The search runs over 11 crystals of space group P6/mmm that contain carbon. The target density is 10.00 g/cm³, within 0.30 g/cm³. One candidate at a time gets a PET-OMat-S calculation in UPET. We do know the mean atomic mass of every candidate. The table lists it:

```
candidate  mean atomic mass (u)
PrCu3C2                   59.26
ZrC2                      38.42
PrRu3C2                   78.02
KC8                       15.02
PrMn3C2                   54.96
CsC8                      25.44
YC2                       37.64
ScZn3C2                   44.19
PrRh3C2                   78.94
YZn3C2                    51.51
MgC6                      13.77
```

Here is a rule of thumb for crystals of space group P6/mmm that contain carbon. When the mean atomic mass is higher, the density is mostly higher, too. Earlier results support this, and we use it to choose.

1. Take MgC6 first. It gives 1.30 g/cm³.
2. The value is below the target. Next comes a crystal with a higher mean atomic mass: PrRh3C2, at 78.94 u. Its result is 9.93 g/cm³.

That is close enough to the target. This crystal is the one, and it took two runs to find.